**Which of the point defects in crystals that contain sulfur meets the maximum gap near the Fermi level requirement**

Goal: pick, from 8 point defects in crystals that contain sulfur, a crystal with a maximum gap near the Fermi level of 0.589 eV within 0.050 eV. The maximum gap near the Fermi level comes from PBE+D4 runs in CP2K, one candidate at a time.

We already know the distance to the site's neighbours of each candidate from earlier calculations, listed here.

| candidate | crystal structure | defect | mean distance to neighbours (Å) |
|---|---|---|---|
| Zn3Cd2SeS4 | R3m | Br-doped, cell of 30 atoms | 2.6943 |
| Sr4Se3S | R-3m | I-doped, cell of 32 atoms | 3.2693 |
| Cd4TeS3 | P-43m | Br-doped, cell of 32 atoms | 2.9140 |
| SbSBr | Pnma | Cl-doped, cell of 24 atoms | 2.8340 |
| As2S3 | – | Te-doped, sheet, cell of 20 atoms | 2.6603 |
| LiGaS2 | R3m | 7.14% Br | 2.7132 |
| Cd4TeSe2S | Pmm2 | 12.5% P | 2.5005 |
| Cd4SeS3 | P3m1 | 6.25% In | 2.5640 |

The choice draws on earlier results for point defects in crystals that contain sulfur: where the distance to the site's neighbours is larger, the maximum gap near the Fermi level is mostly larger as well.

We start with I-doped Sr4Se3S, which gives 2.498 eV.

The result exceeds the target. We move to a smaller distance to the site's neighbours and take Br-doped Zn3Cd2SeS4 (2.6943 Å), which yields 0.500 eV.

From the last two results, a linear estimate gives a distance to the site's neighbours of about 2.7199 Å. The closest candidate left is LiGaS2 with 7.14% Br (2.7132 Å), which gives 0.588 eV.

This crystal satisfies the target of 0.589 eV within the tolerance, and the search closes after three runs.